**Finding the pressure at which TaNb2N3 (Immm) reaches a wanted density**

For TaNb2N3 (Immm), we ask which pressure gives a density of 10.18 g/cm³, with a tolerance of 0.01 g/cm³, and answer it with MACE-MPA-0 runs in MACE 0.3.16. Runs can be performed at 0, 2, 4 and 6 GPa, but not at any intermediate setting.

A first run at 4 GPa gives 10.24 g/cm³. Given that pressure raises the density, we step from a result that is too high to 0 GPa. There we find 10.11 g/cm³.

Fitting a straight line to the last two runs gives about 2.2 GPa. Running at 2 GPa, the nearest setting, yields 10.18 g/cm³. That result meets the target of 10.18 g/cm³ within the tolerance, and we stop after three runs.